For AlGaBN3 (P3m1), the question is which pressure yields a minimum direct gap of 3.522 eV, within 0.020 eV. The answer is sought through PBE calculations performed with Quantum ESPRESSO. Calculations are available only at the following settings: 0, 4, 8 and 12 GPa.

The search begins at 0 GPa, which gives 3.215 eV. An extreme setting was used for the first run, and the resulting value fell short of the target. The remaining settings all lie on one side of it. Of these, 4 GPa came next and gave 3.333 eV. The straight line through the previous two results meets the target at about 10.4 GPa. Taking the nearest available setting, 12 GPa, the value obtained is 3.536 eV. This meets the target within the tolerance. The search concludes after three runs.